Search over share of Se replaced by S for a prescribed longitudinal speed of sound in PbSe (rock salt)

The aim is to find the share of Se replaced by S at which the longitudinal speed of sound of PbSe (rock salt) equals 3.35 km/s to within 0.02 km/s. Calculations were performed with PBEsol in CP2K. Within this data set, the setting takes the values 0, 25, 50, 75 and 100 % only.

Starting at 25 %, the calculation gives 3.42 km/s.

Since the result exceeds the target and one run does not indicate the direction, a second calculation was made at 75 %. It yields 3.57 km/s.

Drawing a straight line through the last two points places the target at about 2 %. The run at 0 %, the nearest available setting, gives 3.35 km/s.

The result agrees with the target of 3.35 km/s within the tolerance, so no further runs were made.